**The volume per atom of crystals of space group P1 and the search for a target value**

We look among 12 crystals of space group P1 for one with a volume per atom of 31.42 Å³, within 0.90 Å³. The volume per atom is calculated with PBE in VASP, one candidate after another.

Before the search begins, the mean atomic mass is known for all candidates. The values are listed below.

```
candidate     mean atomic mass (u)
PbB4                          50.1
VN2                           26.3
Mg7ZnCd2Te10                  86.8
Mg12H                         22.5
Mg3ZnTe4                      81.1
Ru3B2                         65.0
Al4C                          24.0
ZnBe2Se3                      53.4
Al2Ga3P5                      41.8
Mg5SnN2                       33.5
LiSe4                         64.6
Cd2HgSe3                     110.4
```

The search is guided by a trend seen in earlier results for crystals of space group P1, namely that those with a higher mean atomic mass mostly also have a larger volume per atom.

The search opens with Ru3B2, which gives 11.12 Å³. Since the value is too low, we choose Mg7ZnCd2Te10, which has a higher mean atomic mass of 86.8 u. The calculation yields 34.29 Å³. A straight line through the last two results puts the target at a mean atomic mass of about 84.1 u. Of the candidates left, Mg3ZnTe4 comes nearest, at 81.1 u, and it gives 33.52 Å³. Here the search stops with no hit. The rule behind the search, applied to the results gathered so far, calls for a mean atomic mass between 65.0 u and 81.1 u. No candidate left untried lies between these bounds. The best result obtained is still that of Mg3ZnTe4, which gave 33.52 Å³.